Searching among crystals of space group Cmc2_1 for a given maximum zone-centre phonon frequency without LO shift

To find which of 11 crystals of space group Cmc2_1 has a maximum zone-centre phonon frequency without LO shift of 206 cm⁻¹ within 30 cm⁻¹, candidates are calculated one at a time with MACE-MPA-0 in MACE 0.3.16. The following values of bulk modulus come from earlier calculations on the candidates.

```
candidate	bulk modulus (GPa)
Sc2HfO5	155.4
Sc2NbO5	146.7
Si3N2O3	234.4
Si2N2O	127.9
Ca2YInSe5	36.5
RbKTe3	12.6
MoAsP	151.9
LaTaTe4	38.3
WMo2N3	431.4
ZrTa3Si4	179.0
Sc2ZrO5	151.6
```

For crystals of space group Cmc2_1, earlier results suggest that the maximum zone-centre phonon frequency without LO shift is mostly higher where the bulk modulus is higher. The choice of candidates follows this trend.

1. The calculation for Si3N2O3, the first candidate, gives 1007 cm⁻¹.
2. To bring the value down, a crystal with a lower bulk modulus is chosen: RbKTe3, at 12.6 GPa. It gives 147 cm⁻¹.
3. On a straight line through the two latest results, the target corresponds to a bulk modulus near 27.8 GPa. Next is Ca2YInSe5, the closest of those left at 36.5 GPa. It gives 267 cm⁻¹.

The search ended without a match. Judging by the results so far and the rule that guided the search, the wanted crystal should have a bulk modulus between 12.6 GPa and 36.5 GPa, but none of the untried candidates falls in that range. The closest result was that of RbKTe3, at 147 cm⁻¹.